Among 11 crystals that contain fluorine, a crystal with a formation energy of -4.026 eV/atom, within 0.100 eV/atom, was sought. Candidates were calculated one after another with PBE in GPAW 26.7.0. The search made use of the mean atomic mass, known for every candidate, as listed in the following table.

```
candidate           mean atomic mass (u)
CaF2 (fluorite)                       26
K3CrF7 (P4/mbm)                       27
CsAuF2 (R-3m)                         92
ScF3 (R-3c)                           25
CsAgF3 (I4/mcm)                       60
RbMg2AgF6 (P4/mmm)                    36
TlH2F (P4/mmm)                        56
PIF4 (P4/nmm)                         39
MgPd3N3F3 (Pm)                        44
ZrHfN2F2 (P-4m2)                      56
TlAuSnF6 (P3m1)                       70
```

For crystals that contain fluorine, a higher mean atomic mass had mostly coincided with a higher formation energy in earlier results, so candidates were selected with this in mind.

Starting with CsAgF3, the formation energy was found to be -1.866 eV/atom.

The result was too high. A candidate with a lower mean atomic mass was therefore chosen, ScF3 at 25 u, and it gave -3.971 eV/atom.

This crystal therefore matched the target of -4.026 eV/atom, and the search was complete after two runs.